The task is to find the biaxial strain in the (11-20) plane at which Li2TaNbO6 (R3) has an effective hole mass of 2.022 mₑ, to within 0.010 mₑ. The calculations use PBE in CP2K. The crystal structures were relaxed beforehand with PBEsol, a different method from the one used for the values here. For this question, results exist at 0, +0.75, +1.5 and +2.25 % only.

Run one is made at 0 %. It gives 2.125 mₑ. The search began at one boundary of the settings, where the value proved too high. Moving to the only side left, it tries +0.75 % and finds 2.018 mₑ. The value is within the tolerance, which completes the search after two runs.